Searching crystals that contain germanium for a wanted minimum direct gap

Which of 11 crystals that contain germanium has a minimum direct gap of 1.549 eV, within 0.100 eV? We calculate the minimum direct gap with PBE in VASP 6.6.1, one candidate at a time. The table below lists the mean atomic mass of each candidate, which is already known.

| candidate | structure | mean atomic mass (u) |
|---|---|---|
| Si3GeO8 | C2/m | 23.74 |
| Sr2HfGeO6 | Fm-3m | 52.24 |
| Si4Ge5Sn | I-4m2 | 59.42 |
| Si4Ge | Cm | 36.99 |
| Ge4SnTe3Se2 | I4mm | 95.00 |
| Hf2SiGeO8 | C2/m | 48.81 |
| Ti3Pt3SiGe2 | P3m1 | 100.24 |
| Ge3Sn3N8 | Cc | 49.01 |
| ZrHfGe2S8 | P2 | 55.95 |
| TiGeN2O | Cc | 32.90 |
| Zn4SiGeO8 | I-4 | 35.02 |

For crystals that contain germanium, earlier results point to an opposite trend: a higher mean atomic mass mostly means a smaller minimum direct gap. That trend guides our choice.

The search opens with Ti3Pt3SiGe2, whose calculated minimum direct gap is 1.325 eV. That is too low, so next we take a crystal with a lower mean atomic mass: Ge4SnTe3Se2, whose mean atomic mass is 95.00 u. It gives 0.486 eV. Here the rule of thumb did not hold, since Ge4SnTe3Se2 moved the result away from the target. The mean atomic mass is only part of the picture, and the search continues. We are too low, which points to a crystal with a lower mean atomic mass. With 59.42 u, Si4Ge5Sn fits, and it gives 0.282 eV. With Si4Ge5Sn we ended up further from the target, contrary to the rule of thumb. Clearly mean atomic mass does not decide everything, and we continue. We are too low, which points to a crystal with a lower mean atomic mass. With 35.02 u, Zn4SiGeO8 fits, and it gives 2.323 eV. Joining the last two results with a straight line points to a mean atomic mass of about 44.27 u. Among the remaining crystals, Hf2SiGeO8 is closest with 48.81 u. It yields 1.545 eV. With that, this crystal meets the target of 1.549 eV, and no further candidates need checking.